Using Quantum ESPRESSO 7.5 with PBE0, we search for the strain along [0001] under uniaxial stress at which the band gap of Ca2HN (P-3m1) equals 3.20 eV within 0.01 eV. Each crystal structure was first relaxed with PBEsol, and the calculations were then performed on the relaxed structures. Calculations are possible at -3, -2, -1 and 0 %, but not at any setting in between.

The first run, at 0 %, gives 3.28 eV.

At the extreme setting the value is too high. With no setting further out to try, the search has to continue on the opposite side, and -2 % is the next candidate. Its result is 3.20 eV. This is within the tolerance, so the search stops here.